# Determination of the pressure that yields a prescribed minimum direct gap in RbI (rock salt)

At which pressure does the minimum direct gap of RbI (rock salt) come to 3.92 eV, within 0.03 eV? This is determined below with PBEsol in FLEUR. Prior to these calculations, the structures were relaxed with r2SCAN. The settings considered here are restricted to 0, 1.5, 3 and 4.5 GPa.

A first calculation at 4.5 GPa gives 4.21 eV.

Since the result at the outermost setting already exceeded the target, only settings on one side were left. The calculation was then repeated with 3 GPa, which gave 4.07 eV.

A straight line through the last two runs reaches the target at about 1.4 GPa. The nearest available setting, 1.5 GPa, gives 3.91 eV.

This lies within the tolerance, and the search was concluded after three runs.